# Finding the pressure that gives CuPt (R-3m) a chosen mean nearest-neighbour distance

The question here is at which pressure the mean nearest-neighbour distance of CuPt (R-3m) reaches 2.6662 Å, within 0.0010 Å. I answered it with MACE-MPA-0 calculations in MACE 0.3.16. The calculations can only be done at 0, 1.5, 3 and 6 GPa.

The first calculation is at 0 GPa. The result is 2.6740 Å.

So far the result is too high. Since pressure usually brings the atoms closer together, the next setting should be 3 GPa. The run with 3 GPa gives 2.6593 Å.

The last two runs define a straight line. This line reaches the target at roughly 1.6 GPa. The run at the nearest setting, 1.5 GPa, gives 2.6665 Å.

This value is close enough to 2.6662 Å. No further runs are needed.